### The biaxial strain in the (0001) plane needed for a set mean nearest-neighbour distance of YSc2In2N5 (R-3m)

Search over biaxial strain in the (0001) plane for YSc2In2N5 (R-3m), target mean nearest-neighbour distance 2.324 Å within 0.001 Å, using PBE in VASP. Choice of setting is restricted to -1.5, -1, -0.5 and 0 %.

Run 1, at -1 %, gives 2.312 Å.
Because stretching a crystal usually moves its atoms apart and the current value is too low, 0 % is tried next. It gives 2.324 Å.
This lies within tolerance. No further runs are needed.